Screening crystals of four elements by Debye temperature

Which of 13 crystals of four elements has a Debye temperature of 581 K, within 20 K? To find out, I calculated the Debye temperature with PBEsol in the unnamed code for one candidate after another. The table below gives the known mean atomic mass of every candidate.

| candidate | structure | mean atomic mass (u) |
|---|---|---|
| WMoSiGe | P3m1 | 95.13 |
| Sc2Au2GeSn | P-4m2 | 112.53 |
| Mg4SiSnO8 | F-43m | 26.57 |
| In2CuSbSe2 | I-4m2 | 95.48 |
| TiAlRuW | F-43m | 89.94 |
| Zr2TiNbN4 | P4/mmm | 47.41 |
| Zn2AlAgO4 | I-42m | 41.20 |
| Mg3Zn2CdO6 | P3m1 | 34.34 |
| In6AsPN4 | P3m1 | 70.90 |
| MgCu2SiS4 | I-42m | 38.47 |
| Ba2InOsO6 | Fm-3m | 67.57 |
| AlInAsP | Pmm2 | 61.92 |
| Bi8TeSe3O8 | C2/m | 108.22 |

The choice of candidates follows earlier results for crystals of four elements: there, those whose mean atomic mass is higher mostly have a Debye temperature that is lower.

First I calculated Zn2AlAgO4 and got 329 K. The result was below the target, so the next run was Mg4SiSnO8, with its lower mean atomic mass of 26.57 u. It gave 661 K. A straight line through the last two results puts the target at a mean atomic mass of about 30.10 u. Of the candidates left, Mg3Zn2CdO6 comes nearest with 34.34 u, and it gave 576 K. Since this result is within the tolerance, I stopped here. This is the crystal the search was for.